To find the share of Sb replaced by P at which In3Sb2As (Cmc2_1) attains a density of 6.18 g/cm³, within 0.04 g/cm³, we performed a series of PBE calculations with the unnamed plane-wave code. Since runs are possible only at 0, 25, 50, 75 and 100 %, the answer is restricted to these values.

We began at 100 %, where the calculation yields 5.82 g/cm³. The opening run used an extreme setting and fell short of the target. This left settings on only one side to test, so 50 % was tried next and yielded 6.18 g/cm³. This is close enough to the target of 6.18 g/cm³ to fall within the tolerance, which ended the search.